**Going through crystals of space group P4/mmm for one with the wanted elastic constant C12**

Goal: find which of 15 crystals of space group P4/mmm has an elastic constant C12 of 92.14 GPa, within 5.00 GPa. We calculate the elastic constant C12 one candidate at a time with MEAM in LAMMPS. From earlier calculations we already know the mean nearest-neighbour distance for every candidate. Here they are:

| candidate | mean nearest-neighbour distance (Å) |
|---|---|
| Fe4Co3Ni | 2.4675 |
| MnFeCo2 | 2.4468 |
| MnFe2Co9 | 2.5072 |
| Mn2FeNi9 | 2.5111 |
| Mn3Co2Ni | 2.4574 |
| Mn4Co3Ni | 2.4558 |
| Fe9Co5Ni2 | 2.4613 |
| FeCo6Ni7 | 2.4470 |
| MnFe3Ni12 | 2.5087 |
| FeCo2Ni | 2.4987 |
| MnFeCoNi5 | 2.4963 |
| MnFe2Ni3 | 2.4953 |
| Fe2CoNi | 2.4620 |
| Al3Co | 2.5841 |
| Fe7Co4Ni3 | 2.4627 |

For crystals of space group P4/mmm, past results show mean nearest-neighbour distance and elastic constant C12 mostly moving in opposite directions: a larger mean nearest-neighbour distance, a lower elastic constant C12. That steers the search.

Starting with FeCo2Ni: 146.58 GPa. Since the value exceeds the target, the next candidate is Mn2FeNi9, whose mean nearest-neighbour distance is larger at 2.5111 Å. Its result is 143.78 GPa. The last result is above the target, so the search moves to a larger mean nearest-neighbour distance. Al3Co, with 2.5841 Å, gives 92.13 GPa. Al3Co meets the target with 92.13 GPa, after three runs.